Calculations with PET-MAD-S 1.6 in UPET 0.3.1 were used to establish the strain along [0001] under uniaxial stress at which GaIn3Sb4 (R3m) attained a volume per atom of 33.768 Å³, with a tolerance of 0.020 Å³. The grid of settings comprised 0, +0.75, +1.5 and +2.25 % only.

The initial setting was 0 %, giving 33.502 Å³. The result was too low. It is known that stretching a crystal usually gives it more volume. The search therefore moved to +1.5 %, and this run gave 33.771 Å³. With this result inside the tolerance, the search ended.